Finding a crystal with a set bulk modulus among crystals that contain arsenic

This part of the report searches 11 crystals that contain arsenic for one with a bulk modulus of 60 GPa, within 1 GPa, and the bulk modulus of each candidate is calculated in turn with PET-MAD-S 1.6 in UPET 0.3.1.

Earlier calculations provide the volume per atom of all the candidates, and these values are collected in the following table.

| candidate | structure | volume per atom (Å³) |
|---|---|---|
| Al5Sb2As2P | Cm | 24.858 |
| Al3InSb2As2 | Pmm2 | 27.369 |
| AlGaIn4Sb2As4 | P3m1 | 28.663 |
| In6Sb2As2PN | Cm | 27.214 |
| InBSbAs | P3m1 | 22.968 |
| Ga5SbAsP3 | R3m | 22.328 |
| In8SbAsP6 | Cm | 27.065 |
| Zn3Sn2PbAs5P | I2_12_12_1 | 25.292 |
| TaNbMo2As4 | P-1 | 17.132 |
| Be2SiSnSb3As | P1 | 24.714 |
| CaCuAs | I4_1md | 20.204 |

Previous results for crystals that contain arsenic reveal a tendency for a larger volume per atom to accompany a lower bulk modulus, and the candidates were chosen with this in mind.

I started with Zn3Sn2PbAs5P, and its bulk modulus comes out as 58 GPa. As this is too low, a crystal with a smaller volume per atom was needed, so Be2SiSnSb3As (volume per atom of 24.714 Å³) came next and gave 59 GPa. Since this result lies within the tolerance, this crystal is the one being looked for, and the search was complete after two runs.